Screening of crystals of space group C2/c for a target minimum direct gap

We sought, among 11 crystals of space group C2/c, a crystal with a minimum direct gap of 1.6 eV, within 0.1 eV. The minimum direct gap was calculated for one candidate at a time with PBEsol in Quantum ESPRESSO 7.5. Earlier calculations provide the mean nearest-neighbour distance for every candidate. These values are collected in the following table.

```
candidate,mean nearest-neighbour distance (Å)
Zr3HfSe8,2.63
Hg2P3Cl,2.41
Al2O3,1.79
CaPb2O5,2.11
PdAs2,2.43
YNbO4,1.95
GaCuW2O8,1.89
Na3BS3,2.24
CaSn2O5,2.01
CsReN2F2,2.01
SrC2,1.75
```

For crystals of space group C2/c, earlier calculations indicate that the minimum direct gap is mostly smaller where the mean nearest-neighbour distance is larger. This relation informed the order in which candidates were examined.

The calculation for Al2O3, the first candidate, gives 4.6 eV. The value lies above the target. The next candidate, Hg2P3Cl, has a larger mean nearest-neighbour distance of 2.41 Å and yields 1.6 eV. This crystal is therefore the one sought, and the search ends here.